This search looks through 11 single layers that contain oxygen for a minimum direct gap of 1.83 eV, within 0.10 eV. I ran PBE calculations in GPAW for one candidate after another. Earlier calculations provide the mean nearest-neighbour distance for all candidates. I list them here.

\begin{tabular}{lr}
\hline
candidate & mean nearest-neighbour distance (Å) \\
\hline
W2Se3O & 2.305 \\
CdPbO2 & 2.250 \\
Mg2SnSe6O & 2.400 \\
Ge3SnO4 & 1.974 \\
HfO2 & 2.115 \\
WTeO & 2.254 \\
GeSn3O4 & 2.159 \\
AlGaO3 & 1.864 \\
La2Bi2Se3SO2 & 2.585 \\
SnO2 & 2.115 \\
Mg3SnO4 & 2.044 \\
\hline
\end{tabular}

To choose among the candidates, I rely on earlier results for single layers that contain oxygen, which show that those with a larger mean nearest-neighbour distance mostly have a smaller minimum direct gap.

Starting candidate: Ge3SnO4, result 2.87 eV. Since the value exceeds the target, I took GeSn3O4, whose mean nearest-neighbour distance is larger at 2.159 Å. The result was 2.70 eV. The result is above the target. Next came W2Se3O, with a larger mean nearest-neighbour distance of 2.305 Å, which gave 1.85 eV. This crystal is the one I was looking for.